I want the share of Sn replaced by Ge at which SiSn (rock salt) has a bulk modulus of 84 GPa, to within 1 GPa. To find it, I run r2SCAN calculations in the unnamed plane-wave code. I can only carry out calculations at 0, 25, 50, 75 and 100 % and at no other setting.

A first run at 25 % yields 77 GPa. Too low. I need a second run to see which way to move, and at 50 % I obtain 79 GPa. Still not far enough. I move on to 100 % and obtain 90 GPa. I draw a straight line through the last two results. It meets the target near 73 %, so I run at 75 %, the closest setting, and get 84 GPa. I am now within the tolerance of the target and stop after four runs.